**Selecting a crystal by mean nearest-neighbour distance from crystals of three elements**

The task is to find, among 14 crystals of three elements, one with a mean nearest-neighbour distance of 1.47 Å within 0.04 Å. Candidates are calculated one by one with MACE-MPA-0 in MACE. The mean atomic mass of each candidate is already known:

| candidate | mean atomic mass (u) |
|---|---|
| MnFePt (I4mm) | 101.95 |
| FePdB2 (Pmn2_1) | 45.97 |
| Li2AgBi (F-43m) | 82.68 |
| HfTa4C5 (Immm) | 96.23 |
| Li2PbO3 (C2/c) | 44.85 |
| LiMgAs (half-Heusler) | 35.39 |
| LiSbTe2 (P-3m1) | 95.97 |
| ScGaO3 (R3c) | 32.54 |
| Al4Ni3Ag (Cmmm) | 48.98 |
| MnNiF6 (R-3) | 28.45 |
| AlNO4 (I-4) | 17.50 |
| Mn6TeSe5 (R32) | 71.01 |
| NiPtIr6 (P-6m2) | 175.89 |
| MgHfO3 (P4/mbm) | 50.16 |

The search is guided by a trend seen in earlier results for crystals of three elements: where the mean atomic mass is higher, the mean nearest-neighbour distance is mostly larger as well. First comes LiSbTe2. Its mean nearest-neighbour distance is 3.05 Å. Since the value lies above the target, AlNO4 is chosen next for its lower mean atomic mass of 17.50 u. It yields 1.45 Å. The result lies within the tolerance, so this crystal is the one sought. The search took two runs.